I looked for the strain along a shortest lattice vector under uniaxial stress at which GeBi2Te4 (single layer) has a film height of 10.99 Å, within 0.01 Å. The runs used PET-MAD-S 1.6 in UPET 0.3.1. We can only run it at -1, 0, +1 and +2 %.

First I tried +2 %. The result was 10.95 Å.

Since the first setting sits at the edge of the range and fell short, only one direction is open. I ran +1 % next. The result is 10.99 Å. This lies within the tolerance of the target. The search took two runs.